# Finding the biaxial strain in the (001) plane at which BaHf2PbO6 (P4/mmm) reaches a target minimum direct gap

The question: at which biaxial strain in the (001) plane does the minimum direct gap of BaHf2PbO6 (P4/mmm) reach 3.736 eV, within 0.010 eV? We answer it with MS2 calculations in VASP. The structures used here come from an earlier relaxation with LDA. The setting is limited to a fixed set. It can take -3, -2, -1 and 0 %, and nothing in between.

We start at 0 %. The result is 3.858 eV. The first run used the setting at one end of the range, and its value came out too high. Only settings on one side remain, so -2 % is next. It gives 3.735 eV. This meets the target of 3.736 eV. The search took two runs. An exact value of 3.736 eV would need about -1.98 %, by interpolation between the runs.